To find where the mean nearest-neighbour distance of TiB2 (P6/mmm) comes to 1.9793 Å, within 0.0050 Å, we vary the share of Ti replaced by Sc and calculate each setting with PBEsol in VASP 6.6.1. We can compute the crystal only at 0, 33.3, 66.7 and 100 %.

Starting at 66.7 %, we get 1.9935 Å. That is too high, and one run does not show which way to go, so we try 100 %. It gives 2.0412 Å.

Wrong direction. We switch to the other side with 33.3 % and obtain 1.9689 Å. The target of 1.9793 Å falls in the gap between neighbouring settings 33.3 % and 66.7 %, and both results miss it by more than the tolerance. The search therefore settles on the nearer one, 33.3 %, with 1.9689 Å, and notes that a straight line between the two results meets the target at about 47 %.